## A crystal with a set change in volume per atom among titanium-doped crystals

Looking among 9 titanium-doped crystals for a change in volume per atom of 0.98 % within 0.10 %. Change in volume per atom is calculated for one candidate at a time, with rigid-ion Morse in LAMMPS.

The table gives the distance to the site's neighbours of each candidate, taken from earlier calculations.

```
candidate  crystal structure                                                               defect  mean distance to neighbours (Å)
SnO2                    Cmmm  Ti-doped, −2.4% biaxial strain in the (110) plane, cell of 24 atoms                            1.990
Ba3SiO5               I4/mcm                                           Ti-doped, cell of 36 atoms                            1.743
ZrGeO4                I4_1/a                                           Ti-doped, cell of 24 atoms                            1.801
Mg2ZrO4                 Imma                                           Ti-doped, cell of 28 atoms                            1.967
Ba2ZrSnO6              Fm-3m                                           Ti-doped, cell of 40 atoms                            2.007
GeSn3O8                   P2                                           Ti-doped, cell of 24 atoms                            1.970
SiGeO4                  Cmmm                                           Ti-doped, cell of 24 atoms                            1.929
Mg2SiSnO6                 R3                                           Ti-doped, cell of 40 atoms                            1.953
BaSnO3      cubic perovskite                                           Ti-doped, cell of 40 atoms                            2.003
```

The choice is guided by earlier results for titanium-doped crystals: where the distance to the site's neighbours is larger, the change in volume per atom is mostly smaller.

Start with Ti-doped Mg2ZrO4. Its change in volume per atom is -2.14 %.

The result is too low, so Ti-doped Ba3SiO5 follows, its distance to the site's neighbours smaller at 1.743 Å. Result 1.56 %.

Linear estimate from the last two results: distance to the site's neighbours about 1.778 Å. Closest remaining is Ti-doped ZrGeO4, at 1.801 Å, giving 1.03 %.

It is within tolerance, so this is the crystal sought.